This exercise finds the pressure giving MgGe2SnN4 (Cm) a lattice parameter a of 8.783 Å, within 0.030 Å. All runs are r2SCAN calculations in VASP 6.6.1. The calculations can be set up for the following settings and no others: 0, 5, 10 and 20 GPa.

At 0 GPa, the first calculation yields 8.958 Å.

It is known that pressure usually shortens the lattice parameters. The value so far is too high, so the next run uses 10 GPa, with a result of 8.670 Å.

A straight line through the last two points hits the target at about 6.1 GPa. At 5 GPa, the closest available, we obtain 8.801 Å.

This falls within the tolerance. The search is complete after three runs.